The question addressed is at which strain along [111] under uniaxial stress the uniaxial stress of BeTe (zinc blende) reaches −0.58 GPa, within 0.10 GPa. This is answered by PBEsol calculations in Quantum ESPRESSO. The choice of setting is confined to -1, -0.5, +0.5 and +1 %, as runs cannot be performed anywhere else.

A first run was made at +0.5 %, giving 0.60 GPa. Because more stretching needs more tensile stress, a value that is too high indicates on which side the next setting should lie. The run is therefore made with −1 %. It gives −1.20 GPa. A linear estimate from the last two runs places the target near −0.48 %. The closest available setting is −0.5 %, where −0.59 GPa was obtained. The result lies within the tolerance of the target, and no further runs are made. In total, three runs were required.

The table below lists every run described above, in chronological order.

```json
[
  {"strain (%)": 0.5, "uniaxial stress (GPa)": 0.60},
  {"strain (%)": -1, "uniaxial stress (GPa)": -1.20},
  {"strain (%)": -0.5, "uniaxial stress (GPa)": -0.59}
]
```